The aim is to find, among 10 crystals that contain aluminium, a crystal whose volume per atom is 20.2 Å³ within 0.6 Å³. Each candidate is calculated in turn with PBE in VASP.

Already available for each candidate is its mean atomic mass, as follows.

```
candidate             mean atomic mass (u)
AlCo4CuSe8 (F-43m)                    68.4
AlGa2InSb4 (Cm)                       96.0
Ti6AlInN2 (P4/mmm)                    45.7
Al3GaIn4Sb4As4 (R3m)                  87.3
TiNbAl5Co (P4/mmm)                    41.8
AlGaIn2AsP3 (Pm)                      61.8
AlIn4As5 (Cm)                         86.1
ScAlIn2N4 (P3m1)                      44.7
Mg2NbAlO6 (R3)                        26.4
Al8As5P3 (Cm)                         42.7
```

The choice rests on earlier results for crystals that contain aluminium, in which a higher mean atomic mass mostly comes with a larger volume per atom.

Calculated first, AlGa2InSb4 gives a volume per atom of 31.6 Å³.

The result is too high. Next is AlGaIn2AsP3, whose mean atomic mass is lower at 61.8 u, and it gives 24.3 Å³.

By a straight line through the last two results, the target lies at a mean atomic mass of roughly 42.6 u. Next is Al8As5P3 (42.7 u), with a result of 22.5 Å³.

That lies above the target. Choosing a lower mean atomic mass leads to TiNbAl5Co, at 41.8 u, which gives 15.2 Å³.

No untried candidate has a mean atomic mass between 41.8 u and 42.7 u, which is where the results so far and the search rule put the wanted crystal. The search therefore stops. Its closest result was 22.5 Å³, for Al8As5P3.